# Adjusting number of layers to reach a set band gap for SnSe (Pnma)

Task: find the number of layers at which the band gap of SnSe (Pnma) reaches 1.18 eV, within 0.01 eV. Calculations use HSE06@PBE in GPAW 26.7.0. Prior to these calculations, all structures had been relaxed with rev-vdW-DF2. Runs can only be made at the following settings: 1, 2, 3 and 4 layers.

Starting at 4 layers, the result is 1.10 eV. With 3 layers, the next run gives 1.17 eV. This follows from the first run, which used the outermost setting and returned a value that was too low, so only one side of the range was left to search. The search ends here, since the result is close enough to the target. Total: two runs.